The goal is a crystal with a transverse speed of sound of 2.434 km/s. A deviation of up to 0.050 km/s is accepted. There are 10 crystals of space group P4/mmm that contain copper to choose from. We calculate them one by one with PET-OMat-S in UPET 0.3.1.

For each candidate, the mean nearest-neighbour distance is known from earlier work. The table collects these results.

```
candidate  mean nearest-neighbour distance (Å)
NiCu6Pt                                  2.540
TiCu2W                                   2.694
CoCu                                     2.459
InCuAu2                                  2.883
La2CuAu                                  3.212
Al9CuAg2                                 2.806
Ta2AlCu                                  2.778
Co5NiCu2                                 2.473
HfVCu2O4                                 2.182
Nb2CuRu                                  2.740
```

Among crystals of space group P4/mmm that contain copper, earlier results link a larger mean nearest-neighbour distance to a lower transverse speed of sound in most cases. This guides the search.

Ta2AlCu is calculated first. It gives 2.254 km/s. This lies below the target. We therefore try TiCu2W, whose mean nearest-neighbour distance is smaller, at 2.694 Å. Its result is 2.354 km/s. By a straight line through the last two results, the target needs a mean nearest-neighbour distance of about 2.627 Å. We pick NiCu6Pt, whose mean nearest-neighbour distance of 2.540 Å is closest. It gives 2.303 km/s. This result goes the wrong way. By the rule of thumb, NiCu6Pt should have come closer. Clearly the mean nearest-neighbour distance is not the only factor. The search continues. Since the result is too low, CoCu comes next. Its mean nearest-neighbour distance of 2.459 Å is smaller. The calculation gives 2.404 km/s. This crystal meets the target of 2.434 km/s. No more candidates need testing.